# Searching sulfur vacancies for a crystal with a chosen defect formation energy

Which of 10 sulfur vacancies has a defect formation energy of 3.258 eV, within 0.100 eV? To find out, the defect formation energy is calculated with PBE+D3(BJ) in GPAW 26.7.0, one candidate at a time. Previous calculations supply the starting point here, namely the maximum shift of a host atom of each candidate:

```
candidate   crystal structure                                               defect  max. shift of a host atom (Å)
TaWSe2S2                P-6m2                          S vacancy, cell of 23 atoms                           0.04
GaIn3Se2S2               P3m1            S vacancy (site 1 of 2), cell of 31 atoms                           0.23
Ga4SeS3                  P3m1            S vacancy (site 2 of 3), cell of 31 atoms                           0.20
WMo3Se2S6                  Cm            S vacancy (site 2 of 6), cell of 23 atoms                           0.06
WTeS                    P-6m2                          S vacancy, cell of 23 atoms                           0.04
Sn3Se5S                  P3m1                          S vacancy, cell of 35 atoms                           0.69
WMo3Se5S3                P3m1            S vacancy (site 3 of 3), cell of 35 atoms                           0.09
W2Mo2SeS7                  Cm            S vacancy (site 4 of 7), cell of 23 atoms                           0.06
ZrTaS4                   P2/m  S vacancy (next to 1 Ta and 2 Zr), cell of 23 atoms                           0.41
As2S3                    C2/m            S vacancy (site 3 of 3), cell of 29 atoms                           0.34
```

For sulfur vacancies, previous calculations show that those with a larger maximum shift of a host atom usually have a lower defect formation energy, and the search makes use of this trend.

To start with, the S vacancy in Sn3Se5S is calculated and gives 1.566 eV. The result falls short, which calls for a crystal with a smaller maximum shift of a host atom. The choice falls on the S vacancy in As2S3, at 0.34 Å, and the calculation gives 1.063 eV. With the S vacancy in As2S3, the value went the wrong way, which shows that the maximum shift of a host atom is not the only thing that matters. Even so, the search carries on. Being too low, the result points towards a smaller maximum shift of a host atom, so the S vacancy in TaWSe2S2 is tried next. Its maximum shift of a host atom is 0.04 Å, and it yields 4.024 eV. Following a straight line through the last two points leads to a maximum shift of a host atom of about 0.12 Å. The best match left is the S vacancy in WMo3Se5S3, with 0.09 Å, and the calculation returns 3.465 eV. The value lies above the target. A larger maximum shift of a host atom is needed, and the S vacancy in Ga4SeS3, with 0.20 Å, gives 3.194 eV. This is within the tolerance of the target value, so this crystal is the answer.